The aim is to find, among 13 crystals of two elements, one with a minimum direct gap of 0.60 eV, within 0.06 eV. Candidates are calculated one after another with AM05 in VASP. The table below gives the formation energy of every candidate, taken from earlier calculations.

| candidate | structure | formation energy (eV/atom) |
|---|---|---|
| Y2Se3 | P-3m1 | -1.742 |
| HfS2 | Pca2_1 | -1.395 |
| SiGe2 | C2/m | 0.015 |
| Mg3Sb2 | P-3m1 | -0.336 |
| SiC | zinc blende | -0.261 |
| Mg3As2 | P-3m1 | -0.569 |
| CdP2 | Pna2_1 | -0.128 |
| SiGe7 | Pmm2 | 0.009 |
| SiGe3 | P-3m1 | 0.015 |
| ZrC | zinc blende | -0.185 |
| CdSb2 | Pna2_1 | 0.014 |
| SiGe | Pmc2_1 | 0.020 |
| RuP2 | Pnnm | -0.693 |

Previous results for crystals of two elements suggest a link: a higher formation energy mostly comes with a smaller minimum direct gap. The choice of candidates follows this. For a start, SiC is taken. Its minimum direct gap is 4.45 eV. That is too high, so the next candidate has a higher formation energy: SiGe, with 0.020 eV/atom. It gives 0.60 eV. This crystal is the one that was looked for, and the search ends after two runs.